To find the biaxial strain in the (001) plane at which the effective electron mass of ZrHfO4 (Pmmn) is 0.978 mₑ, within 0.006 mₑ, I ran a series of calculations with PBE in VASP. Bear in mind that the calculations can be set up at -1.6, -0.8, 0, +0.8 and +1.6 % and at no other settings.

My starting point was +0.8 %, and the result there was 0.953 mₑ.

The value was too low. A single run says nothing about the direction, so the second run went to 0 %, where the result was 0.975 mₑ.

Since this lies within the tolerance, the search was complete after two runs.